Calculations with LAMMPS at the rigid-ion Morse level are employed to determine the pressure at which the lattice parameter c of Ba2TiSnO6 (P4/mmm) equals 7.9260 Å within 0.0070 Å. In practice this question can only be addressed at 0, 2.5, 5 and 10 GPa, since these are the only settings at which runs are possible.

The first run, at 0 GPa, gives 8.0688 Å. The result so far was too high, and since pressure usually shortens the lattice parameters, the next run used 2.5 GPa, which gave 8.0294 Å.

A straight line through the last two runs reaches the target at about 9.1 GPa, and the nearest available setting, 10 GPa, gives 7.9266 Å. This lies within the tolerance, and the search ended there.

For reference, the table below lists every run discussed so far, arranged in the sequence in which it was performed.

```
pressure (GPa),c (Å)
0,8.0688
2.5,8.0294
10,7.9266
```